The question now is which of 13 crystals of space group P-6m2 has a density of 10.5 g/cm³, to within 0.4 g/cm³. I calculate the density with PBE in GPAW 26.7.0, one candidate at a time. I already know the mean atomic mass of all candidates. Here it is:

| candidate | mean atomic mass (u) |
|---|---|
| FeNi2 | 58 |
| LiIr6P4 | 117 |
| TaMo2C3 | 68 |
| Mg2MoAs2F | 52 |
| CaMg4Ta | 53 |
| Mn4AlInC2 | 48 |
| HfTaC2 | 96 |
| BaSrZr2S6 | 60 |
| NaIn2TlC2 | 80 |
| Ru4WMo3 | 109 |
| TaNb3C4 | 63 |
| Zr6GaSn | 92 |
| InNi3Bi | 100 |

Earlier results for crystals of space group P-6m2 show that those with a higher mean atomic mass mostly have a higher density. I use this to guide my choice. Starting with Mn4AlInC2, I get 6.7 g/cm³. Too low, then. I move to TaMo2C3, whose mean atomic mass is higher at 68 u, and get 10.5 g/cm³. TaMo2C3 meets the target of 10.5 g/cm³ with 10.5 g/cm³, after two runs.